Among 11 crystals of space group P4/nmm, we look for one with an elastic constant C11 of 566 GPa ± 20 GPa. Candidates are calculated one by one with PBEsol in the unnamed plane-wave code.

Each candidate's mean nearest-neighbour distance is already available from earlier calculations, as shown here.

\begin{tabular}{lr}
\hline
candidate & mean nearest-neighbour distance (Å) \\
\hline
ZrPtGe2 & 2.69 \\
YMnC & 2.22 \\
LaCrPO & 2.33 \\
KLaZrO4 & 2.16 \\
TiNbN2 & 2.10 \\
LaPdSb2 & 2.96 \\
NaZnP & 2.64 \\
TaCrN & 2.07 \\
ThSO & 2.57 \\
LaRuC & 2.40 \\
La2SbTe3 & 3.20 \\
\hline
\end{tabular}

Earlier results for crystals of space group P4/nmm show that those with a larger mean nearest-neighbour distance mostly have a lower elastic constant C11. This guides the choice. For La2SbTe3, the first candidate, the calculated elastic constant C11 is 102 GPa. Since the value falls short of the target, we pick YMnC, with a smaller mean nearest-neighbour distance of 2.22 Å. Its result is 230 GPa. The value is too low. Moving to a smaller mean nearest-neighbour distance, we take TaCrN, whose mean nearest-neighbour distance is 2.07 Å, and obtain 610 GPa. A straight line through the last two results puts the target at a mean nearest-neighbour distance of about 2.09 Å. Of the remaining candidates, TiNbN2 comes nearest (2.10 Å) and gives 553 GPa. This crystal is the one that was looked for, so the search ends after four runs.